**A target elastic constant C44 among crystals that contain tin**

Here the task is to find, among 10 crystals that contain tin, a crystal whose elastic constant C44 is 58.0 GPa, with a tolerance of 2.0 GPa. Each candidate is calculated separately with PET-MAD-S 1.6+D3(BJ), running UPET 0.3.1. Here is the volume per atom of each candidate, as found in earlier calculations.

```
candidate	structure	volume per atom (Å³)
ZrSn4Se2S8	P3m1	23.47
SnSiO4	F-43m	22.11
SnSe2	CdI2 type	26.09
Sn2Se3S	P3m1	25.24
Sn4Se3S5	P3m1	24.09
TiSnS4	P3m1	21.26
Mg2SiSnN4	I-4	12.07
Si3Sn3N8	P-6	12.99
CsSnBr3	cubic perovskite	38.78
HfSnSe3S	P3m1	25.01
```

Among crystals that contain tin, a larger volume per atom has mostly gone with a lower elastic constant C44 in earlier results, so I let that steer the search.

I start with Sn4Se3S5, whose elastic constant C44 comes out at 10.8 GPa.

That is too low, so I turn to a crystal with a smaller volume per atom: Si3Sn3N8, at 12.99 Å³. It gives 58.9 GPa.

That meets the target 58.0 GPa within the tolerance, so the search ends with this crystal.